This search targets a Drude plasma energy of 4.34 eV (within 0.01 eV) for TiAl3 (I4/mmm), varying the pressure. All runs use PBEsol in VASP. Runs can be performed at 0, 3, 6 and 9 GPa, but not at any intermediate setting.

Starting at 0 GPa, we obtain 4.24 eV.
Starting from an extreme setting, the first result came out too low. This leaves the settings on one side only, and the next run, with 6 GPa, yields 4.34 eV.
This matches the target of 4.34 eV within the tolerance, so the search ends.